For TiPdSi2 (P2_1/m), we search for the pressure that gives a volume per atom of 15.1 Å³ within 0.1 Å³, using optB88-vdW in SIESTA. The data set contains runs at 0, 3, 6 and 9 GPa only.

The first run, at 0 GPa, gives 15.5 Å³. The value so far is too high. Since pressure lowers the volume per atom, the search moves to 3 GPa, which gives 15.1 Å³. With this result inside the tolerance, the search is complete.